Which of 13 films that contain barium has a surface energy of 0.592 J/m², within 0.020 J/m²? The surface energy is calculated with SevenNet-l3i5 in SevenNet for one candidate at a time.

Previously calculated mean nearest-neighbour distances of the candidates are as follows.

| candidate | crystal structure | film | mean nearest-neighbour distance (Å) |
|---|---|---|---|
| BaNi2As2(001) | C2/m | 7.9 Å | 2.482 |
| BaAgP(11-20) | P6_3/mmc | 8.9 Å | 2.746 |
| Ba2Si3Ge(010) | Imm2 | 7.1 Å | 2.707 |
| Ba2CuO3(100) | Immm | 7.6 Å | 2.153 |
| BaSn(001) | Cmcm | 14.2 Å | 3.311 |
| Ba2Sr2P2O(100) | I4/mmm | 7.2 Å | 2.824 |
| BaTa2O6(100) | Pbam | 6.1 Å | 2.002 |
| BaNi2AsP(100) | I4mm | 7.9 Å | 2.405 |
| BaSrCuO3(010) | Imm2 | 6.0 Å | 2.162 |
| BaFe2AsP(100) | I4mm | 5.8 Å | 2.418 |
| Ba2LaNbO6(010) | C2/m | 6.1 Å | 2.140 |
| BaMgC2O6(11-20) | R-3m | 7.5 Å | 1.511 |
| BaCd2BiSb(11-20) | P3m1 | 9.9 Å | 3.049 |

Guide for the choice: in earlier results on films that contain barium, those with a larger mean nearest-neighbour distance mostly had a lower surface energy.

First candidate: BaSrCuO3(010). Its surface energy is 0.819 J/m².

Above target. BaAgP(11-20), whose mean nearest-neighbour distance is larger at 2.746 Å, gives 0.591 J/m².

This crystal satisfies the search for 0.592 J/m². Total: two runs.